**Looking for a crystal with a chosen effective electron mass among crystals that contain aluminium**

I tried to identify which of 11 crystals that contain aluminium has an effective electron mass matching 0.32 mₑ within 0.02 mₑ. For this I ran SCAN calculations in VASP, one candidate at a time. The crystal structures used here had already been relaxed with PBEsol. From earlier calculations, I already knew the band gap of each candidate. These values are listed here:

```
candidate    structure  band gap (eV)
AlInCu2O4        P-3m1           0.98
ScAl2N3          I-4m2           2.91
Al2AsP             R3m           1.68
AlInAs2         Pmn2_1           1.00
Al2Ga3As2P3        R3m           1.49
AlGaIn2S6        P-6m2           0.80
AlInP2          Pmn2_1           1.86
AlInCdO4           R3m           1.46
ScAl2In3N6          Cm           1.57
AlGaCu2O4        P-3m1           1.66
Al5InSb2As4       Pmm2           0.82
```

Among crystals that contain aluminium, a larger band gap mostly goes with a larger effective electron mass, according to earlier results. This helped me decide which candidate to try.

1. The search started with AlInAs2, whose effective electron mass turned out to be 0.08 mₑ.
2. To bring the result up, I went to Al2AsP, which has a larger band gap (1.68 eV). Its result was 0.32 mₑ.

This crystal matches the target of 0.32 mₑ within the tolerance, which ended my search.